### Reaching a target density in Nb3P (I-42m) by varying the pressure

To find the pressure at which Nb3P (I-42m) has a density of 8.00 g/cm³, within 0.03 g/cm³, a series of r2SCAN calculations was run in the unnamed plane-wave code. Only the settings 0, 5, 10 and 20 GPa were available for the runs.

A first calculation at 0 GPa returns 7.80 g/cm³. At this point the result is too low. It is known that pressure raises the density. This points the search toward 5 GPa, where the value is 7.99 g/cm³. The value is close enough to the target, and the search ends after two runs.